We looked for the strain along [001] under uniaxial stress at which the mean nearest-neighbour distance of InBN2 (P-4m2) comes to 1.7823 Å, allowing a tolerance of 0.0006 Å. Each run used SevenNet-l3i5+D3(BJ) in SevenNet. Calculations are available only at the following settings: -1.5, 0, +1.5 and +3 %.

At +3 %, the starting point, the result is 1.7873 Å. The value so far is too high. Since stretching a crystal usually moves its atoms apart, the next setting to try is 0 %, which gives 1.7811 Å.

Because the target lies between what 0 % and +3 % gave, we chose +1.5 %, which sits between the two, and got 1.7839 Å. Neither 0 % nor +1.5 % gives a result within the tolerance, although these two neighbours enclose the target of 1.7823 Å. A straight line between their results reaches the target near +0.6 %. The best available setting is 0 %, which gives 1.7811 Å.